We want the strain along [0001] under uniaxial stress at which CoNi4Si10 (R-3m) has a mean nearest-neighbour distance of 2.308 Å, with a tolerance of 0.002 Å. Each run is a PBE calculation in SIESTA. The available settings are -3, -2, -1 and 0 %. Values between them cannot be run.

The first run, at 0 %, gives 2.337 Å. The next run uses −1 % and gives 2.329 Å. This choice follows from two facts: the value so far is too high, and stretching a crystal usually moves its atoms apart. The linear estimate from the last two runs is about −3.6 %. At −3 %, the nearest available setting, the result is 2.307 Å. This lies within the tolerance around the target, and the search is complete after three runs.